We wanted to find the share of P replaced by As at which the density of states near the Fermi level of MoP2 (C2/m) came to 0.272 states/eV per atom, within 0.006 states/eV per atom, and answered this with PBEsol calculations in GPAW. The available settings were 0, 25, 50, 75 and 100 %, and no calculations were made between or beyond them.

Starting at 100 %, we found 0.389 states/eV per atom. With the first run at the end of the available range and its result too high, every remaining candidate lay on one side. We took 50 % next and obtained 0.329 states/eV per atom.

Treating the last two results as lying on a straight line gave an estimate of about 3 %, so the next run was made at 0 %, yielding 0.276 states/eV per atom. This fell within the tolerance, so the search was complete after three runs.